Which of 14 crystals of the CsCl type has an elastic constant C44 of 138.17 GPa, within 4.00 GPa? We calculate the elastic constant C44 one candidate at a time with PBEsol in the unnamed plane-wave code.

For each candidate, we already know the mean nearest-neighbour distance from previous calculations. The table collects these values.

| candidate | mean nearest-neighbour distance (Å) |
|---|---|
| MnPd | 2.659 |
| TaCo | 2.633 |
| LiMg | 2.957 |
| LaMg | 3.383 |
| GdCd | 3.215 |
| MgAu | 2.821 |
| ZnAg | 2.699 |
| ZnAu | 2.709 |
| LaAg | 3.250 |
| LiGd | 3.197 |
| FeCo | 2.425 |
| AlRu | 2.577 |
| MgAg | 2.844 |
| RuSi | 2.520 |

Earlier results for crystals of the CsCl type suggest a rule of thumb. If the mean nearest-neighbour distance is larger, the elastic constant C44 is mostly lower, and this steers the search.

We start with FeCo, which gives 149.44 GPa.

The result is too high. Next comes AlRu, whose mean nearest-neighbour distance is larger at 2.577 Å, and it yields 136.70 GPa.

This is the crystal we look for, and no further candidates are needed.